The aim of this search is to identify, among 13 crystals that contain nickel, one whose longitudinal speed of sound equals 5.06 km/s to within 0.05 km/s. Each candidate was calculated individually with MACE 0.3.16 at the MACE-MPA-0 level. Earlier calculations provide the volume per atom for every candidate. These values are collected in the following table.

| candidate | structure | volume per atom (Å³) |
|---|---|---|
| Al5Ni2Pt2Ir | Cm | 14.8 |
| NiRuSiGe | P4mm | 12.7 |
| Ni3PdSiGe3 | Pm | 14.0 |
| Fe2Co2Ni7Cu | P-4m2 | 11.2 |
| CoNi3Si3Ge | Pm | 12.3 |
| Mg2NiO3 | Immm | 9.6 |
| Ni4Rh | Immm | 11.7 |
| NiPdSi4 | P4/mmm | 15.0 |
| NiWSi2 | P4/mmm | 12.8 |
| MnNi6Pt | P4/mmm | 11.8 |
| SrCaZn5Ni5 | Cmm2 | 16.0 |
| Ni3PtSi2Ge2 | Pm | 13.7 |
| Al8CoNi4Pt | P2/m | 13.6 |

The choice of the next candidate draws on earlier results for crystals that contain nickel, in which a larger volume per atom was mostly accompanied by a lower longitudinal speed of sound.

The first candidate is NiRuSiGe, for which the longitudinal speed of sound comes out at 5.25 km/s.

The value lies above the target. The next candidate, NiWSi2, has a larger volume per atom of 12.8 Å³ and yields 5.85 km/s.

Contrary to the expected trend, NiWSi2 moves the result away from the target, so the volume per atom cannot be the sole guide. As the result exceeds the target, we turned to Ni3PdSiGe3, whose volume per atom is larger (14.0 Å³). The calculated value is 5.09 km/s.

This is the crystal sought, identified after three runs.